Which of the 11 crystals of two elements has an estimated Vickers hardness within 0.60 GPa of 4.87 GPa? I calculated the candidates in turn with r2SCAN, using VASP. The table below gives the volume per atom of the candidates, taken from earlier calculations.

```
candidate    structure  volume per atom (Å³)
AlAs       zinc blende                  22.9
Si3Sn             Fmm2                  24.7
GaSb              R-3m                  29.1
SiC3              Imm2                   8.1
SiGe             P-3m1                  21.3
GeSn       zinc blende                  28.8
SiGe        I2_12_12_1                  21.3
SiSn              P3m1                  27.1
SiC         I2_12_12_1                  11.0
Si5C              P3m1                  16.7
Si5Sn             P3m1                  22.3
```

Among crystals of two elements, a larger volume per atom has generally gone together with a lower estimated Vickers hardness in earlier results. The selection here is guided accordingly.

The first candidate is SiGe (P-3m1), with a calculated estimated Vickers hardness of 9.49 GPa.

The value is too high. Moving to a larger volume per atom, the next candidate was Si3Sn, with 24.7 Å³, and it gave 6.10 GPa.

Draw a straight line through the last two points. It reaches the target at a volume per atom of roughly 25.9 Å³. SiSn, at 27.1 Å³, is the closest match left. It gives 6.35 GPa.

The result for SiSn moved away from the target, against the rule of thumb, so the volume per atom is evidently not all that counts. Since the result is above the target, I chose a crystal with a larger volume per atom, namely GeSn (28.8 Å³), which gave 5.44 GPa.

That matches the target of 4.87 GPa, so this crystal is the one looked for.